Sought is the strain along [110] under uniaxial stress at which NbAsO5 (P4/nmm) has a transverse strain of 0.4 %, within 0.1 %. Calculations with PBE in VASP are used. Calculations can be carried out only at -2, -1, +1 and +2 %.

A first run is made at +2 %, giving -0.8 %.

It is known that a crystal that is stretched in one direction usually shrinks across it. With the current value too low, -1 % was therefore chosen next, and 0.4 % was obtained.

The target of 0.4 % is thus met within the tolerance, and the search is concluded after two runs.